### A search among crystals of space group P31m for a target mean nearest-neighbour distance

Which of 11 crystals of space group P31m has a mean nearest-neighbour distance of 2.464 Å, within a tolerance of 0.020 Å? To answer this, the mean nearest-neighbour distance of individual candidates is calculated in turn with r2SCAN+rVV10 in the unnamed code.

The table below gives the mean atomic mass of the candidates, known before the search begins.

```
candidate	mean atomic mass (u)
MgZn2Cd3O6	49.02
Zn3Hg3TeSe3S2	102.21
In6SbAs2P3	87.79
Ge2SnSe3S3	66.34
MgZn3Cd2Se3S3	64.86
SiGe2Pb3C6	72.25
MgCd3Cu2O6	48.72
Mg2Zn3CdSe3S3	57.52
Al2Ga3InN6	38.50
Ga6As5N	67.25
Si2GeSn	61.88
```

The choice of candidates draws on earlier results for crystals of space group P31m, which indicate that a higher mean atomic mass mostly goes together with a larger mean nearest-neighbour distance. The calculation for Al2Ga3InN6, taken first, gives 1.926 Å. Since the result falls short of the target, the next candidate is chosen with a higher mean atomic mass. This is SiGe2Pb3C6, with a mean atomic mass of 72.25 u, and its calculation yields 1.998 Å. To raise the result, a candidate with a higher mean atomic mass is selected, namely Zn3Hg3TeSe3S2 (102.21 u). It yields 2.458 Å. The result matches the target of 2.464 Å within the tolerance, so this crystal is identified as the one sought.